**Searching films with (100) faces that contain silicon for a target work function**

This protocol describes a search through 14 films with (100) faces that contain silicon for a work function of 3.613 eV, within 0.060 eV. The candidates are calculated one by one with GPAW 26.7.0 at the PBEsol level. The following table gives, for each candidate, the mean nearest-neighbour distance as found in earlier calculations.

```
candidate        crystal structure    film  mean nearest-neighbour distance (Å)
CoAuSiGe(100)               Pmn2_1   3.6 Å                               2.2844
Si3Ge2C(100)                 I-4m2   7.2 Å                               2.1406
SiGe2C(100)                 Pmn2_1   6.2 Å                               2.0187
NbIrSi(100)                   Pnma  12.8 Å                               2.4713
Si5C(100)                     Imm2   5.3 Å                               2.0255
BaSrSi4(100)                 I-4m2   6.7 Å                               2.6218
Pd2SiGe(100)                Pmn2_1   6.9 Å                               2.4092
TiTaSi2Ge2(100)                 C2   6.4 Å                               2.5669
Hf2Si3Ge(100)                   C2   8.8 Å                               2.6075
TaSiAs(100)                 P4/nmm   7.0 Å                               2.5614
CeCu2Si2(100)               I4/mmm   8.1 Å                               2.4778
Si3GeC2(100)                 I-4m2   6.5 Å                               1.9446
YAlSi(100)                    Cmcm   4.0 Å                               2.6467
Si2GeC(100)                 Pmn2_1   4.9 Å                               2.0021
```

Among films with (100) faces that contain silicon, a larger mean nearest-neighbour distance mostly goes with a smaller work function, as earlier results show. We use this to choose which candidate to calculate.

The first calculation, for Pd2SiGe(100), gives 4.636 eV.

Too high. The next candidate should have a larger mean nearest-neighbour distance, so we take YAlSi(100), whose mean nearest-neighbour distance is 2.6467 Å. Result: 3.579 eV.

Hence this crystal is the one we set out to find, and the search ends.